The question is at which pressure the lattice parameter a of Sr6ZnRu2O12 (C2/m) reaches 16.43 Å, within 0.02 Å. I answer it with PBE calculations in CP2K 2026.2. Keep in mind that the setup allows 0, 3, 6 and 9 GPa and nothing else.

I start at 9 GPa and get 16.32 Å. At this point the result is too low, and pressure usually shortens the lattice parameters. That points to 6 GPa, and the run there gives 16.43 Å. That result is close enough to 16.43 Å, and the search ends after two runs.